Search over biaxial strain in the (0001) plane for a target mean nearest-neighbour distance in Ti2Nb3N5 (P-6m2)

For Ti2Nb3N5 (P-6m2), we look for the biaxial strain in the (0001) plane that gives a mean nearest-neighbour distance of 2.1773 Å within 0.0010 Å, using LDA calculations in VASP. We restrict the calculations to the settings -0.8, 0, +0.8 and +1.6 %, since the setup admits no others.

We start at +0.8 % and obtain 2.1692 Å.
So far the value is too low. We know that stretching a crystal usually moves its atoms apart. The next run therefore uses +1.6 % and returns 2.1774 Å.
That meets the tolerance, so no further run is needed.
Exactly 2.1773 Å would follow at about +1.590 %, by interpolation between the runs.